Here the goal is a density of 4.06 g/cm³ for SiGe (zinc blende), within 0.01 g/cm³, and the setting to vary is pressure. All runs use revTPSS in VASP 6.6.1. Keep in mind that calculations could only be done for 0, 1, 2, 3 and 4 GPa.

A first run at 0 GPa yields 3.88 g/cm³. So far the result is too low, and pressure raises the density. That points to 2 GPa, and running it gave 3.97 g/cm³. Based on a straight line through the previous two runs, about 4.0 GPa should do it. Running at 4 GPa, the nearest option, gives 4.06 g/cm³. That matches 4.06 g/cm³ within tolerance, so the search is done.